### Tuning the in-plane stress of InSb (wurtzite) by biaxial strain in the (0001) plane

This section determines, by AM05 calculations in SIESTA, the biaxial strain in the (0001) plane for which the in-plane stress of InSb (wurtzite) is −1.0 GPa, within 0.2 GPa. Results may be obtained at -2, -1, +1 and +2 %, but not at intermediate or other settings.

The first run, at +2 %, gives 1.7 GPa. At this stage the result was too high. It is known that more stretching needs more tensile stress. Accordingly, the search moved to +1 %, where the calculated value was 0.9 GPa. A straight line through the last two runs reaches the target at about −1.4 %. The nearest available setting, −1 %, gives −0.9 GPa. This satisfies the tolerance. In total the search comprised three runs.